For CuPt7 (Fm-3m), the strain along [110] under uniaxial stress is sought at which the transverse strain equals 0.34 % to within 0.03 %. The runs use PBEsol in GPAW 26.7.0. Calculations can be done at -1, -0.5, +0.5 and +1 % and at no other setting.

A first calculation at +1 % yields -0.35 %. It is known that a crystal that is stretched in one direction usually shrinks across it. With the current value too low, the search continues at -0.5 %, which yields 0.17 %.

The last two runs, joined by a straight line, point to about -0.99 %. At -1 %, the nearest setting available, the result is 0.34 %. With this value the target of 0.34 % is met, and no further run is needed.